Which of 12 sheets that contain selenium has a minimum direct gap of 1.50 eV, within 0.05 eV? To find out, I calculated the minimum direct gap of the candidates one at a time with PBE+D3(BJ) in the unnamed code.

The following table gives the mean nearest-neighbour distance of the candidates, taken from earlier calculations.

| candidate | form | mean nearest-neighbour distance (Å) |
|---|---|---|
| In3TeSeS | 3 layers | 2.645 |
| Hf3SeS5 | 2 layers | 2.549 |
| Sb4Te2SeS3 | 2 layers | 2.780 |
| In2TeSe | 3 layers | 2.754 |
| In6Se5S | single layer | 2.630 |
| AgBiP2Se6 | 3 layers | 2.336 |
| GaSe | turned 180°, Se over Se | 2.460 |
| GaInSe2 | parallel, Se over In | 2.571 |
| WMoSe4 | single layer | 2.532 |
| Pt2SnSe3S3 | single layer | 2.511 |
| Pt4Se7S | single layer | 2.477 |
| PtSe2 | single layer | 2.517 |

To choose the next candidate, I relied on earlier results for sheets that contain selenium: those with a larger mean nearest-neighbour distance mostly show a smaller minimum direct gap.

The first calculation, for In3TeSeS, gave 0.82 eV. To bring the value up, the next crystal needed a smaller mean nearest-neighbour distance. I took GaSe, with 2.460 Å, and the result was 1.73 eV. The last two results, taken on a straight line, point to a mean nearest-neighbour distance of about 2.507 Å. With 2.511 Å, Pt2SnSe3S3 comes nearest of the remaining candidates, and its result was 0.83 eV. Joining the last two results by a straight line suggests a mean nearest-neighbour distance of about 2.473 Å. I took Pt4Se7S (2.477 Å), the nearest of those left, and obtained 1.53 eV. This crystal is therefore the one sought, found after four runs.